Search over pressure for a wanted shortest interatomic distance of LuBi (rock salt)

What pressure brings the shortest interatomic distance of LuBi (rock salt) to 3.136 Å, within 0.008 Å? This was settled by calculations with r2SCAN, using the unnamed code. The settings at which runs are possible are limited to -2, -1, 0, 0.3, 0.7, 1.5, 3, 5, 7.5 and 10 GPa.

First, a run at 0 GPa was made, giving 3.100 Å.

It is known that pressure usually brings the atoms closer together. With the current value too low, the search was therefore moved to −1 GPa, where 3.118 Å was found.

From a straight line through the last two runs, the target is expected at about −2.00 GPa. The closest available setting is −2 GPa, and it gave 3.138 Å.

The target of 3.136 Å is met within the tolerance, so no further runs were needed.